## Picking one of the films that contain carbon by its minimum direct gap

Among 11 films that contain carbon, which one has a minimum direct gap close to 0.8 eV? We accept anything within 0.1 eV. Each run is a PBEsol calculation in Quantum ESPRESSO 7.5.

We start from what earlier calculations give us. That is the mean nearest-neighbour distance of every candidate, listed below.

\begin{tabular}{lrrr}
\hline
candidate & crystal structure & film & mean nearest-neighbour distance (Å) \\
\hline
ZnSnTeC(11-20) & R3m & 3.8 Å & 2.17 \\
GePb2C(11-20) & R3m & 4.0 Å & 2.33 \\
KCaCO3F(11-20) & P-6m2 & 5.1 Å & 1.77 \\
Sr2CN2Cl2(100) & C2/m & 4.8 Å & 2.00 \\
K3Ca3Se2C3O7F3(11-20) & – & 8 Å, Se at the surface & 1.82 \\
Sc2CO(11-20) & P-6m2 & 7.5 Å & 2.10 \\
Hf4P4C(100) & I4/mmm & 9.1 Å & 2.39 \\
CaC2(110) & I4/mmm & 13.5 Å & 1.69 \\
TiSiC2(11-20) & P6\_3mc & 6.3 Å & 1.86 \\
BaCO3(100) & C2/m & 10.1 Å & 1.56 \\
Li2CN2(100) & I4/mmm & 5.5 Å & 1.54 \\
\hline
\end{tabular}

Here is a rule of thumb for films that contain carbon. When the mean nearest-neighbour distance is larger, the minimum direct gap is mostly smaller. Earlier results support this, and we use it to choose.

We start with KCaCO3F(11-20). The result is 4.1 eV.

The result is too high, so the next mean nearest-neighbour distance should be larger. Hf4P4C(100) has 2.39 Å. It gives 0.2 eV.

Draw a straight line through the last two results. It puts the target at a mean nearest-neighbour distance of about 2.29 Å. Of the crystals left, GePb2C(11-20) comes nearest, at 2.33 Å. It gives 0.5 eV.

Fit a line through the two latest results. It suggests a mean nearest-neighbour distance of roughly 2.27 Å. Among the rest, ZnSnTeC(11-20) is closest with 2.17 Å. That gives 0.8 eV.

That result falls inside the tolerance. The search ends here with this crystal, after four runs.